Searching films that contain lead for a given surface energy

Which of 8 films that contain lead has a surface energy of 0.307 J/m², within 0.020 J/m²? I calculate the surface energy with LDA in SIESTA 5.4.2, one candidate at a time.

Earlier calculations give the mean nearest-neighbour distance of each candidate, listed in the table below.

| candidate | crystal structure | film | mean nearest-neighbour distance (Å) |
|---|---|---|---|
| PdPb2(101) | I4/mcm | 11.1 Å | 2.826 |
| MgPbTeSe(11-20) | R3m | 8.5 Å | 2.706 |
| Pb2TeSe(11-20) | R-3m | 6.7 Å | 3.028 |
| Ca2Au2Pb(100) | P4/mbm | 11.9 Å | 2.902 |
| PbS(001) | rock salt | 5.9 Å | 2.680 |
| Pb2SeS(100) | P4/nmm | 8.6 Å | 2.797 |
| SnPbTeSe(100) | P4/nmm | 6.6 Å | 2.820 |
| SnPb2TeSe2(110) | I4/mmm | 6.1 Å | 2.842 |

Earlier results on films that contain lead link a larger mean nearest-neighbour distance to a higher surface energy in most cases, and I rely on that when picking candidates. The first candidate is PdPb2(101). Its surface energy comes out as 0.781 J/m². The result lies above the target. Next I take PbS(001), with a smaller mean nearest-neighbour distance of 2.680 Å, and obtain 0.320 J/m². This is the crystal I was looking for, so the search ends here.